# Maximum zone-centre vibration frequency of LaP (rock salt) as a function of share of P replaced by As

Calculations with PET-OMAD-S in UPET determine the share of P replaced by As at which the maximum zone-centre vibration frequency of LaP (rock salt) comes to 167.5 cm⁻¹, within 2.0 cm⁻¹. The available settings are limited to 0, 25, 50, 75 and 100 %.

The first run, at 25 %, gives 154.6 cm⁻¹.

The value is below the target. To find the direction, a second run is made at 75 %, giving 142.9 cm⁻¹.

The value moved away from the target. A run at 0 %, in the opposite direction, gives 167.1 cm⁻¹.

This meets the target of 167.5 cm⁻¹ within the tolerance, and the search stops after three runs.